Selecting among crystals that contain scandium by maximum zone-centre phonon frequency without LO shift

Among 11 crystals that contain scandium, one with a maximum zone-centre phonon frequency without LO shift of 555 cm⁻¹, to within 20 cm⁻¹, is sought. Each candidate is calculated in turn with PBEsol in VASP.

The following values of mean nearest-neighbour distance come from earlier calculations on the candidates.

\begin{tabular}{lrr}
\hline
candidate & structure & mean nearest-neighbour distance (Å) \\
\hline
ScGaCu2O4 & P-3m1 & 1.8839 \\
ScTaO4 & Cmmm & 1.9970 \\
K2LaScTe4 & C2/m & 3.1139 \\
LuMgScO4 & I4mm & 1.9216 \\
Sc2AlInO6 & R3 & 1.9766 \\
ScBiO3 & R3c & 2.1060 \\
ScGaN2 & P4/mmm & 2.1819 \\
Y3Sc2InN6 & P2/m & 2.3200 \\
MgSc2S4 & spinel & 2.4737 \\
YScO3 & P3m1 & 2.1526 \\
LaScAl2O6 & P4/mmm & 1.9820 \\
\hline
\end{tabular}

Among crystals that contain scandium, a larger mean nearest-neighbour distance has mostly gone with a lower maximum zone-centre phonon frequency without LO shift in earlier results. The search uses this to pick the next candidate.

The search starts with ScGaCu2O4, which gives 744 cm⁻¹. Too high, so the search moves to a larger mean nearest-neighbour distance. ScGaN2, with 2.1819 Å, gives 551 cm⁻¹. This crystal satisfies the target, and no further candidates are needed.